InP (wurtzite): the thickness of a film with (10-10) faces required for a given minimum direct gap

Calculations with LDA in VASP were used to find the thickness of a film with (10-10) faces at which InP (wurtzite) has a minimum direct gap of 0.89 eV, within 0.04 eV. Calculations are restricted to the settings 3.6, 7.1, 10.7 and 14.3 Å, and no others can be run.

A value of 1.01 eV was obtained from the first run, at 10.7 Å. Too high a value was obtained, and one run does not show which way to go. A second run at 3.6 Å gave 1.72 eV. This moved away from the target, and the next run was made on the other side, at 14.3 Å. It gave 0.91 eV. With this result the target of 0.89 eV is reached within the tolerance, and the search was ended after three runs.